Out of 12 films that contain copper, one with a maximum atomic spin moment of 3.651 μB is sought, within 0.100 μB. Each candidate is calculated in turn with PBE in FLEUR. The table below gives the density of states near the Fermi level of every candidate, taken from earlier calculations.

| candidate | crystal structure | film | DOS within 0.2 eV of the Fermi level (states/eV per atom) |
|---|---|---|---|
| MgCoCu(0001) | – | 13 Å, Mg at the surface | 0.7 |
| Fe3Ni5Cu2(110) | – | 9 Å, Cu at the surface | 0.8 |
| Fe2NiCu(110) | P4/mmm | 7.1 Å | 0.8 |
| Ni2Cu3Pt(111) | – | 13 Å, Pt at the surface | 1.0 |
| FeNiCuO3(001) | – | 13 Å, Cu at the surface | 0.5 |
| NiCu3Pt(001) | – | 13 Å, Ni at the surface | 1.0 |
| MnCuSb(100) | – | 8 Å, Mn at the surface | 0.8 |
| MgTiCu2(110) | P4/mmm | 6.6 Å | 0.9 |
| CoCuAu(0001) | – | 13 Å, Au at the surface | 0.9 |
| CoCu2(0001) | – | 13 Å, Cu at the surface | 0.9 |
| Ti2CuSi(010) | – | 7 Å, Cu at the surface | 1.1 |
| CoCuAg(0001) | – | 13 Å, Ag at the surface | 0.8 |

Earlier results for films that contain copper show that those with a higher density of states near the Fermi level mostly have a smaller maximum atomic spin moment. This guides the choice of the next candidate. NiCu3Pt(001) is calculated first. The result is 0.642 μB. The result is below the target. A crystal with a lower density of states near the Fermi level is next, MgCoCu(0001) at 0.7 states/eV per atom, and it gives 1.564 μB. The value lies below the target, so the next candidate needs a lower density of states near the Fermi level. FeNiCuO3(001), with 0.5 states/eV per atom, gives 3.703 μB. This crystal is the one that was looked for, and the search ends after three runs.